The question is at which pressure the density of TaGe2Pb2C (P3m1) reaches 9.33 g/cm³, within 0.01 g/cm³. This is answered by calculations with PBE in VASP. Runs can only be performed at the following settings: 0, 0.5, 1 and 1.5 GPa.

Starting at 0 GPa, the result is 9.06 g/cm³. The value so far is too low. Since pressure raises the density, the next run uses 1 GPa, which gives 9.25 g/cm³. The linear estimate based on the last two points is about 1.42 GPa. Since 1.5 GPa is the nearest setting that can be used, it was run next and yields 9.33 g/cm³. The result is close enough to the target of 9.33 g/cm³, and three runs were needed in total.